Which of 14 crystals of three elements has a density of 8.55 g/cm³, within 0.20 g/cm³? The density is calculated with PBE in GPAW, one candidate at a time.

We already know the mean atomic mass of all candidates. Here it is:

| candidate | mean atomic mass (u) |
|---|---|
| Zn4Te3Se (P3m1) | 90 |
| Cd2As2O7 (C2/m) | 44 |
| ZnHgSe2 (P3m1) | 106 |
| AlCuSe2 (I-42d) | 62 |
| Ge7SnC4 (Cm) | 56 |
| InCu3O2 (P2) | 56 |
| TiAl2W (Pmmm) | 71 |
| YCoCu (Imma) | 70 |
| Ge3Sn5C2 (Cm) | 84 |
| RbLiTe2 (P6_3/mmc) | 87 |
| Hf3N2O3 (Cmc2_1) | 76 |
| AlBP2 (R3m) | 25 |
| CaRh2O4 (spinel) | 44 |
| TiTaRe2 (P2/m) | 150 |

Among crystals of three elements, a higher mean atomic mass usually goes with a higher density. The search uses this as a guide.

Starting with Ge7SnC4, we get 5.69 g/cm³.

This is below the target. A candidate with a higher mean atomic mass should help, and Ge3Sn5C2 has one, at 84 u. Its result is 5.86 g/cm³.

That is too low, so the next candidate should have a higher mean atomic mass. The choice is ZnHgSe2, whose mean atomic mass is 106 u. It gives 6.50 g/cm³.

The result falls short. We turn to a crystal with a higher mean atomic mass: TiTaRe2, at 150 u. Its result is 15.78 g/cm³.

Here the search comes to an end. The results and the guiding rule suggest that the mean atomic mass of the wanted crystal lies between 106 u and 150 u. Every untried candidate lies outside that range. The best result, 6.50 g/cm³, belonged to ZnHgSe2. That closes the search after four runs.